Search for ZnCdSeS (P3m1): at what biaxial strain in the (0001) plane is the band gap equal to 0.86 eV, within 0.01 eV? Each run is a revTPSS calculation in VASP. The calculations use structures relaxed beforehand with LDA. Runs are available only at -2.25, -1.5, -0.75 and 0 %.

Run 1 at 0 % gives 0.94 eV.

The first run sat at an extreme setting and came out too high. That leaves settings on one side only. -0.75 % is next. It gives 0.90 eV.

By a straight line through the last two results, the target lies near -1.50 %. So the next run is at -1.5 %. It gives 0.86 eV.

This is within the tolerance. The search ends.